Problem: which of the 14 crystals that contain tin has a shear modulus of 66.8 GPa, to within 3.0 GPa? The shear modulus is calculated with PET-OMat-S in UPET, one candidate at a time. For reference, earlier calculations provide the volume per atom of every candidate:

```
candidate     structure  volume per atom (Å³)
Ge2Sn2TeSe3        Pmmm                  26.6
Ni5AgSn2           Amm2                  13.9
InNi9Sn2          P-6m2                  14.1
LaRu3Sn2         P6/mmm                  20.3
CuAgAuSn           P3m1                  20.3
Y2ZnPdSn4        P4/mmm                  23.0
Fe5SnN6            C2/m                   9.2
CdSn3S4           Pm-3m                  24.0
Si4GeSn3             P2                  26.2
FeOs2Sn         Heusler                  15.3
GeSn           wurtzite                  30.1
KSnAsCl2          P-6m2                  33.7
Fe3SiSn             R3m                  14.4
Mg4ZrSi2SnN8         P1                  12.6
```

Earlier results suggest that, for crystals that contain tin, a larger volume per atom usually comes with a lower shear modulus, so we choose accordingly. First, Si4GeSn3: 34.5 GPa. Below target, so the next candidate has a smaller volume per atom. This is Fe3SiSn, at 14.4 Å³, giving 58.1 GPa. Linearly, the target corresponds to a volume per atom of about 10.1 Å³. Among the remaining crystals, Fe5SnN6, with 9.2 Å³, is nearest. It gives 68.1 GPa. The result agrees with the target of 66.8 GPa within the tolerance, so this is the crystal sought.